Goal: find, among 12 crystals that contain molybdenum, a crystal whose formation energy is −0.595 eV/atom within 0.020 eV/atom. Calculations use rev-vdW-DF2 in Quantum ESPRESSO 7.5, one candidate at a time. Known mean atomic mass for all candidates:

```json
[
  {"candidate": "MoSbS3 (P3m1)", "mean atomic mass (u)": 62.78},
  {"candidate": "Mo3SnSe8 (P-6m2)", "mean atomic mass (u)": 86.53},
  {"candidate": "WMo3Te6Se2 (Pmm2)", "mean atomic mass (u)": 116.27},
  {"candidate": "Ta3MoTe2Se6 (Pmm2)", "mean atomic mass (u)": 113.99},
  {"candidate": "Mo2TeS3 (P3m1)", "mean atomic mass (u)": 69.28},
  {"candidate": "W3MoTe2Se6 (Pmm2)", "mean atomic mass (u)": 114.71},
  {"candidate": "MoSn2Se3S3 (P3m1)", "mean atomic mass (u)": 74.05},
  {"candidate": "MoPF (P-6m2)", "mean atomic mass (u)": 48.64},
  {"candidate": "WMo3S8 (P-6m2)", "mean atomic mass (u)": 60.68},
  {"candidate": "Mo2TeSe2S (Pm)", "mean atomic mass (u)": 84.92},
  {"candidate": "WMo3Te6Se2 (P-6m2)", "mean atomic mass (u)": 116.27},
  {"candidate": "MoTeS (Pm)", "mean atomic mass (u)": 85.20}
]
```

Earlier results for crystals that contain molybdenum show that those with a higher mean atomic mass mostly have a higher formation energy. This guides the choice among the candidates.

For WMo3Te6Se2 (P-6m2), the first candidate, the calculated formation energy is −0.263 eV/atom.

Above target, so the next pick is Mo2TeSe2S, whose mean atomic mass, 84.92 u, is lower. Result: −0.632 eV/atom.

A linear estimate from the last two results places the target near a mean atomic mass of 88.06 u. The closest remaining candidate is Mo3SnSe8 (86.53 u), which gives −0.464 eV/atom.

With the value too high, MoTeS comes next for its lower mean atomic mass of 85.20 u, and it gives −0.595 eV/atom.

Found it. This crystal meets the tolerance after four runs.